Finding the pressure that gives MoSi2 (I4/mmm) a chosen product of resistivity and mean free path

We want the pressure at which MoSi2 (I4/mmm) has a product of resistivity and mean free path of 50.5 ×10⁻¹⁶ Ω m². A deviation of up to 0.2 ×10⁻¹⁶ Ω m² is acceptable. The calculations use PBEsol in VASP. Only the settings 0, 3, 6 and 12 GPa are open to us.

The first run, at 0 GPa, gives 52.0 ×10⁻¹⁶ Ω m². The first run used an extreme setting. Its value is too high. Only settings on one side remain. The next run uses 6 GPa. It gives 49.3 ×10⁻¹⁶ Ω m². By a linear estimate, the target lies at about 3.3 GPa. The nearest setting available is 3 GPa, which yields 50.5 ×10⁻¹⁶ Ω m². This falls within the tolerance. No further runs are needed.